**Which share of Sb replaced by As gives GaSb (zinc blende) the wanted lattice parameter a**

The question here is which share of Sb replaced by As brings the lattice parameter a of GaSb (zinc blende) to 5.99 Å, within 0.02 Å. I ran PET-OMAD-S in UPET to find it. The available runs cover 0, 25, 50, 75 and 100 % and nothing in between.

Starting at 100 %, I obtain 5.66 Å. My first run used a setting at one end of the available range, and the value came out too low. That left only the settings on one side. I ran 50 % next, and it gave 5.89 Å. Drawing a straight line through the last two results puts the target at about 28 %. At 25 %, the nearest setting I can use, the result is 6.00 Å. That is within the tolerance, so I ended the search here after three runs.